For ZrPt3Si3Ge (Pm), which pressure brings the lattice parameter c to 5.75 Å, give or take 0.01 Å? We find out by running PBEsol in Quantum ESPRESSO 7.5. Keep in mind that the runs are limited to 0, 4, 8 and 12 GPa.

Starting at 0 GPa, we obtain 5.94 Å. We are too high at the moment. Recall that pressure usually shortens the lattice parameters. Following that, we try 4 GPa next, which gives 5.87 Å.

The last two runs, joined by a straight line, point to roughly 10.9 GPa. We take 12 GPa, the nearest option, which gives 5.75 Å. That is within the tolerance, so the search ends here after three runs.